**The biaxial strain in the (111) plane at which CuI (zinc blende) reaches a given volume per atom**

This part of the data set asks at which biaxial strain in the (111) plane the volume per atom of CuI (zinc blende) reaches 25.30 Å³, within 0.02 Å³. The answer comes from calculations with PBEsol+D3 in SIESTA 5.4.2. Within this data set, results can only be looked up at -2.25, -1.5, -0.75 and 0 %.

The search starts at −2.25 %, where the result is 24.97 Å³. The current value is too low, and stretching a crystal usually gives it more volume. The search therefore moves to −0.75 %, which gives 25.30 Å³. That lies close enough to the target of 25.30 Å³, so no further runs are needed.